The question considered here is the pressure at which BiPO4 (Cmcm) attains a band gap of 6.45 eV, with a tolerance of 0.01 eV. Calculations with GLLB-SC, carried out in GPAW, are used to answer it. The crystal structures had been relaxed with PBEsol beforehand. Calculations are available only at 0, 3, 6 and 12 GPa.

At 0 GPa, the starting point, the calculation gives 6.48 eV. A value that is too high at the very edge of the range leaves only one direction open. Accordingly, 6 GPa is tried next, with a result of 6.40 eV. A linear estimate from the last two runs places the target at about 2.3 GPa. The run is made at 3 GPa, the nearest available setting, and gives 6.45 eV. With this result inside the tolerance, the search is complete after three runs.

The runs described above are listed below in the order in which they were carried out.

```
pressure (GPa)  band gap (eV)
0                        6.48
6                        6.40
3                        6.45
```